**Tuning the lattice parameter c of MgP4 (P2_1/c) by share of P replaced by As**

MgP4 (P2_1/c), lattice parameter c. Want 7.62 Å, within 0.03 Å. Will scan share of P replaced by As. r2SCAN calculations in VASP. The available settings are 0, 12.5, 50, 75 and 100 %. Nothing in between can be run.

First calculation at 75 % gives 7.93 Å. Too high. One run does not show which way to go. Second run at 12.5 %: 7.61 Å. The result is within the tolerance. The search is finished after two runs. Interpolating between runs, exactly 7.62 Å would come at about 14.5 %.